## Screening crystals of space group Pnma for a chosen band gap

To find the crystal among 11 crystals of space group Pnma whose band gap is 2.45 eV, within 0.08 eV, the candidates were calculated one by one with VASP at the LDA level. The geometries were not relaxed as part of these calculations, but had been relaxed beforehand with r2SCAN+D3(BJ).

For each candidate, the mean atomic mass is already known, as shown in the table below.

| candidate | mean atomic mass (u) |
|---|---|
| BiSeI | 138 |
| BiSI | 123 |
| CO2 | 15 |
| BiIO | 117 |
| CS2 | 25 |
| SeC2S2N2 | 28 |
| Te2C | 89 |
| BiSCl | 92 |
| Se2C | 57 |
| MoSeS | 69 |
| Bi2Se3 | 131 |

The choice of candidates was guided by earlier results for crystals of space group Pnma, which show that those with a higher mean atomic mass mostly have a smaller band gap.

The first calculation was done for SeC2S2N2, and the result is 1.95 eV. The result is too low, which points to a lower mean atomic mass. The next candidate is therefore CO2, with a mean atomic mass of 15 u, and it gives 6.39 eV. From a linear estimate based on the last two results, the target lies at a mean atomic mass of about 27 u. I therefore chose CS2, the nearest remaining candidate with 25 u, which gives 2.72 eV. Over three runs, no crystal with the desired properties turned up. According to the guiding rule and the values computed along the way, the mean atomic mass of the wanted crystal ought to lie between 25 u and 28 u, but none of the remaining candidates does. The nearest value we reached was CS2's, at 2.72 eV.